Which strain along [11-20] under uniaxial stress brings the band gap of Pt2SnSe3S3 (P3m1) to 0.705 eV, within 0.004 eV? Calculations with r2SCAN+D3(BJ), carried out in VASP, settle this. Only the settings -0.75, 0, +0.75 and +1.5 % can be computed.

At 0 %, the calculation yields 0.696 eV. The value falls short of the target. To learn the direction, we try -0.75 %, which gives 0.707 eV. This value is close enough to the target of 0.705 eV. No further run is needed. By interpolation, a value of precisely 0.705 eV corresponds to about -0.614 %.